We wanted to find the share of Zr replaced by Hf at which Zr2Ga (I4/mcm) had a formation energy of -0.4390 eV/atom, give or take 0.0030 eV/atom. For that we ran PBEsol in Quantum ESPRESSO. Only the settings 0, 25, 50, 75 and 100 % are admissible for the calculations.

To begin with we ran at 75 %, and the result was -0.4567 eV/atom.
The value so far was too low. One point could not tell us the direction, so a second run at 25 % was needed, and it gave -0.4912 eV/atom.
The result moved away from the target, so 100 %, on the other side, came next. It gave -0.4410 eV/atom.
This result was close enough to the target of -0.4390 eV/atom, and the search ended after three runs.